Our question is which of 13 crystals of four elements has an effective hole mass equal to 0.524 mₑ, within a tolerance of 0.060 mₑ. We answer it by calculating one candidate at a time, with PBEsol in Quantum ESPRESSO 7.5.

The following table gives the band gap for every candidate. These values were obtained in earlier calculations.

```json
[
  {"candidate": "Al2InBN4", "structure": "P-42m", "band gap (eV)": 2.0},
  {"candidate": "La2ScAlO6", "structure": "I4/m", "band gap (eV)": 3.5},
  {"candidate": "ScGaAsN", "structure": "P3m1", "band gap (eV)": 0.4},
  {"candidate": "Y2Tl2TeS3", "structure": "Cm", "band gap (eV)": 1.3},
  {"candidate": "Al5In2Sb5P2", "structure": "Cm", "band gap (eV)": 0.4},
  {"candidate": "ScGaIn4N6", "structure": "Cm", "band gap (eV)": 0.9},
  {"candidate": "Sr3Ti2SnO9", "structure": "Cmmm", "band gap (eV)": 2.5},
  {"candidate": "TiSi2SnO8", "structure": "Pmmm", "band gap (eV)": 1.4},
  {"candidate": "Mg3CdH5F3", "structure": "Amm2", "band gap (eV)": 2.6},
  {"candidate": "Li2CdGeTe4", "structure": "I-42m", "band gap (eV)": 0.7},
  {"candidate": "AlGa2AsP2", "structure": "Cm", "band gap (eV)": 1.4},
  {"candidate": "Zr2SiGeO8", "structure": "Imm2", "band gap (eV)": 2.3},
  {"candidate": "Nb2Fe2SbAs", "structure": "P-4m2", "band gap (eV)": 0.4}
]
```

Earlier results for crystals of four elements show that those with a larger band gap mostly have a larger effective hole mass. We use this trend to guide our choice. A first calculation is made for Zr2SiGeO8. The result is 1.740 mₑ. Because this is too high, the next run is for ScGaAsN, a crystal with a smaller band gap (0.4 eV). It yields 0.215 mₑ. If we draw a straight line through the last two results, we expect the target near a band gap of 0.8 eV. The closest remaining crystal is ScGaIn4N6 (0.9 eV), which yields 0.401 mₑ. Assuming a straight line through the two most recent points, the target should correspond to a band gap of about 1.2 eV. We therefore calculate Y2Tl2TeS3, whose band gap of 1.3 eV is closest, and obtain 0.540 mₑ. This crystal meets the target within the tolerance, which concludes the search.